The aim is to find the biaxial strain in the (010) plane at which W3MoSe2S6 (Imm2) has a mean nearest-neighbour distance of 2.411 Å (tolerance 0.001 Å). Calculations were run with PET-MAD-S 1.6+D3(BJ) in UPET. The available settings are limited to -2, -1, 0, +1 and +2 %.

At 0 %, the starting point, the result is 2.424 Å. The value so far is too high. Since stretching a crystal usually moves its atoms apart, the next run used -1 %, which gave 2.417 Å. The last two runs, joined by a straight line, point to about -1.9 %. Taking the nearest available setting, -2 %, gives 2.411 Å. That lies close enough to 2.411 Å, and the search stops after three runs.